**Picking a candidate from crystals of four elements by Young's modulus**

This memo tracks a search through 11 crystals of four elements for a Young's modulus of 177 GPa, within 6 GPa. Each candidate is run separately with SevenNet-0+D3(BJ) in SevenNet 0.13.0.

For each candidate, the mean nearest-neighbour distance from earlier calculations is listed below.

```
candidate           mean nearest-neighbour distance (Å)
LaY2NbO7 (Cmcm)                                    2.12
Sr2ZrTiO6 (Amm2)                                   2.08
Sc2SiGeO7 (Cm)                                     1.76
AlInCu2O4 (P-3m1)                                  1.91
LiSn2BiO6 (P4/mmm)                                 2.18
BiSb3Te3Se3 (R3m)                                  2.95
ScGa2InO6 (Cm)                                     1.94
YScAl2O6 (P2_1/c)                                  1.84
CaZrI2O2 (P4mm)                                    2.53
NaMgHI2 (P2/m)                                     2.59
ZrSi2GeO8 (Cmm2)                                   1.83
```

The choice is guided by earlier results for crystals of four elements, where a larger mean nearest-neighbour distance usually came with a lower Young's modulus.

Our first run is on Sr2ZrTiO6, which gives 121 GPa. We fell short, so the next pick has a smaller mean nearest-neighbour distance. That is ZrSi2GeO8, with 1.83 Å, giving 311 GPa. A linear estimate from the last two points lands at about 2.01 Å for mean nearest-neighbour distance. The closest remaining candidate is ScGa2InO6 (1.94 Å), which gives 95 GPa. From the last two runs, a linear estimate suggests a mean nearest-neighbour distance near 1.90 Å. AlInCu2O4 is closest among the rest at 1.91 Å, and it comes out at 103 GPa. Since the value is too low, we try YScAl2O6, which has a smaller mean nearest-neighbour distance of 1.84 Å. Result: 175 GPa. So this is the one, and the search ends here.